## A search over the pressure for a target lattice parameter b of Cu2Ag3AuSn2 (Amm2)

We seek the pressure at which Cu2Ag3AuSn2 (Amm2) has a lattice parameter b of 5.90 Å. A deviation of 0.02 Å is accepted. The lattice parameter b is calculated with MACE-MPA-0, using MACE. Runs are possible at 0, 5, 10, 15 and 20 GPa, and at no other setting.

At 20 GPa, the starting point, the value is 5.67 Å. So far the result is too low. It is known that pressure usually shortens the lattice parameters. The search therefore moves to 15 GPa. The value there is 5.73 Å. The last two runs define a straight line. It meets the target at roughly 0.8 GPa. The closest setting available is 0 GPa, with a result of 6.07 Å.

The target lies between the results at 0 GPa and 15 GPa. The next run is therefore at 10 GPa, between the two. It gives 5.80 Å. A linear estimate from the last two results points to about 6.3 GPa. We take the closest setting, 5 GPa, and obtain 5.91 Å. That value falls within the tolerance, and the search stops here.